Among 9 crystals of space group C2/m that contain oxygen, is there one whose volume per atom comes to 11.557 Å³, within 0.100 Å³? The volume per atom of each candidate is worked out in turn, using LDA in SIESTA.

The candidates and their known values of mean atomic mass are these:

| candidate | mean atomic mass (u) |
|---|---|
| Sr2RuSnO6 | 49.10 |
| SnO2 | 50.24 |
| Ti4Pb2O9F2 | 46.34 |
| LiZr2BiO6 | 49.44 |
| NbAlO4 | 30.65 |
| TaAlO4 | 45.32 |
| Li5TaO5 | 26.88 |
| Sc2Ge2O7 | 31.56 |
| Na2LiRh3O6 | 38.14 |

Earlier results for crystals of space group C2/m that contain oxygen show that those with a higher mean atomic mass mostly have a larger volume per atom as well, which helps to guide the choice.

First up is LiZr2BiO6: its volume per atom comes out at 13.442 Å³. Since the value is above the target, a crystal with a lower mean atomic mass comes next. Na2LiRh3O6, whose mean atomic mass is 38.14 u, yields 9.956 Å³. A linear estimate from the two latest results places the target at about 43.33 u in mean atomic mass. TaAlO4, at 45.32 u, is the closest remaining candidate, giving 11.496 Å³. This crystal is the one the search set out to find.